# Determination of the biaxial strain in the (0001) plane at which MgZnO2 (P3m1) attains a target volume per atom

It was to be determined at which biaxial strain in the (0001) plane the volume per atom of MgZnO2 (P3m1) comes to 11.71 Å³ within 0.03 Å³. Calculations were performed with SevenNet at the SevenNet-l3i5 level. Only the settings -4.5, -3, -1.5 and 0 % can be used for the runs.

The starting point was -3 %, for which 11.94 Å³ was found.

A value that is too high has been obtained up to this point. Since stretching a crystal usually gives it more volume, the setting -4.5 % is selected next, and the result is 11.72 Å³. This lies within the tolerance, and the search is ended.